We sought the shear strain between [110] and [001] at which the minimum direct gap of SrTiO3 (cubic perovskite) reaches 2.736 eV, within 0.010 eV, using PBEsol+U calculations in VASP. Before these calculations, the structures were relaxed with r2SCAN, which is a different method. Runs can be performed at 0, +1.12, +2.25 and +3.38 %, and at no other setting.

A first calculation at +1.12 % yielded 2.716 eV. The result fell short of the target. A second run at +2.25 % was needed to see which way to move, and it gave 2.660 eV.

The direction of the last step was wrong. A run on the other side, at 0 %, gave 2.768 eV. The search ends without a suitable setting. The neighbouring settings 0 % and +1.12 % bracket the target of 2.736 eV. Both results lie outside the tolerance. The nearer result is 2.716 eV, obtained at +1.12 %. Linear interpolation places the target at about +0.7 %.